### Picking from crystals that contain silicon by maximum zone-centre phonon frequency without LO shift

Target maximum zone-centre phonon frequency without LO shift: 771 cm⁻¹, within 20 cm⁻¹. Candidates: 14 crystals that contain silicon. Calculated one by one, PET-MAD-S 1.6, UPET.

The table lists the bulk modulus for each candidate. These values come from earlier calculations.

| candidate | bulk modulus (GPa) |
|---|---|
| Zn2SiGeN4 (Pc) | 190.46 |
| Zr2TiPdSi4 (Pm) | 105.24 |
| Sr2Ca2SiGe (Pmn2_1) | 35.58 |
| Si7PbC8 (P3m1) | 188.26 |
| HfTiSi2Ge2 (C2) | 116.14 |
| Ti2SiC (R-3m) | 145.35 |
| NbSiC2 (P6_3mc) | 200.12 |
| MoSi2 (I4/mmm) | 187.17 |
| TiPdSi2 (Pmc2_1) | 139.71 |
| TaNbSiGe (Pmmm) | 159.35 |
| HfSi4C5 (Cm) | 200.84 |
| TaW3Si8 (C2/m) | 188.18 |
| NbWSi4 (F222) | 188.23 |
| Si4GeC5 (Imm2) | 200.53 |

We pick using a trend seen before in crystals that contain silicon. Those with a higher bulk modulus mostly have a higher maximum zone-centre phonon frequency without LO shift. The trend is not assumed beyond crystals that contain silicon.

Started with HfTiSi2Ge2. Got 352 cm⁻¹. This is below the target, so a crystal with a higher bulk modulus is next: HfSi4C5, with 200.84 GPa. It gives 884 cm⁻¹. Linear estimate for bulk modulus: 182.85 GPa. MoSi2 is closest among those left, with 187.17 GPa. Value 422 cm⁻¹. Linear estimate: bulk modulus near 197.50 GPa. Nearest remaining candidate is NbSiC2, at 200.12 GPa. Got 766 cm⁻¹. That matches the target of 771 cm⁻¹. This is the crystal we looked for.